# Locating the strain along [001] under uniaxial stress at which Sn (I4_1/amd) attains a target uniaxial stress

We determine the strain along [001] under uniaxial stress at which the uniaxial stress of Sn (I4_1/amd) reaches 0.7 GPa to within 0.1 GPa, using r2SCAN calculations in the unnamed code. The search is restricted to the discrete settings -1, -0.5, +0.5 and +1 %.

An initial run at +0.5 % yields 0.3 GPa.

The result to date is too low. It is established that more stretching needs more tensile stress, so the search continues with +1 %, for which a value of 0.7 GPa is obtained.

This value meets the target within the tolerance, and no further calculations are required.